## Biaxial strain in the (10-10) plane and the basal-plane lattice thermal conductivity at 300 K of LiCoO2 (R-3m)

Target: a basal-plane lattice thermal conductivity at 300 K of 49.9 W/(m K) ± 0.4 W/(m K) for LiCoO2 (R-3m). Setting varied: biaxial strain in the (10-10) plane. Method: PET-OMAD-S+D3(BJ) in UPET. Runs are available only at -3, -2, -1 and 0 %.

At −3 %, the starting point, the result is 54.8 W/(m K). With the first run at an end of the range and its result too high, the remaining candidates lie on one side. −2 % is run next and gives 52.6 W/(m K).

A straight line through the last two runs reaches the target at about −0.8 %. The nearest available setting, −1 %, gives 49.9 W/(m K). The value falls inside the tolerance, and the search ends here.